At which biaxial strain in the (11-20) plane does the maximum zone-centre phonon frequency without LO shift of YGa2 (P6/mmm) reach 274.34 cm⁻¹, within 0.60 cm⁻¹? This is determined by calculations with PET-OMAD-S in UPET. No settings other than -2.25, -1.5, -0.75 and 0 % were considered in the calculations.

A first run is made at -2.25 %. It gives 287.00 cm⁻¹. A value that was too high was obtained in the first run, which used one of the two extreme settings. The remaining candidates all lay on one side, and -0.75 % was taken next. The result was 279.27 cm⁻¹. A straight line through the last two runs reaches the target at about +0.21 %. The nearest available setting is 0 %, which gives 274.65 cm⁻¹. The search ends at 0 %, where 274.65 cm⁻¹ meets the target. Three runs were needed.